Finding a crystal among crystals of space group Cm that contain oxygen that has the wanted density

We looked for a crystal with a density of 5.33 g/cm³, give or take 0.09 g/cm³, among 14 crystals of space group Cm that contain oxygen. Candidates were calculated one by one with WC in SIESTA. The mean atomic mass is already known for every candidate and is listed below.

```
candidate    mean atomic mass (u)
In2SiGeO7                   40.21
Al2SiGeO7                   24.24
Ga3InO6                     42.00
Lu2AlGaO6                   54.26
Li3AlGa2S5O                 30.30
Mg2TiSiO6                   22.06
AlGaIn2O6                   42.23
Sc2AlGaO6                   28.26
AlGa3O6                     33.21
Nb2O5                       37.97
Zr2HfTiO8                   44.73
Sc2SiGeO7                   27.51
YAl2InO6                    35.37
La2SiGeO7                   44.59
```

The choice is guided by earlier results for crystals of space group Cm that contain oxygen, where the density is mostly higher when the mean atomic mass is higher.

1. The search begins with Sc2AlGaO6, at 4.25 g/cm³.
2. Too low. We move to a higher mean atomic mass and try Nb2O5 (37.97 u), which gives 4.96 g/cm³.
3. Drawing a straight line through the last two points, the target should sit near a mean atomic mass of 43.03 u. AlGaIn2O6 is nearest among those left, with 42.23 u, and comes out at 5.98 g/cm³.
4. Going by a linear estimate through the last two results, the target needs a mean atomic mass of about 39.52 u. Next is In2SiGeO7, closest at 40.21 u, which gives 5.35 g/cm³.

This is the crystal the search was after, found after four runs.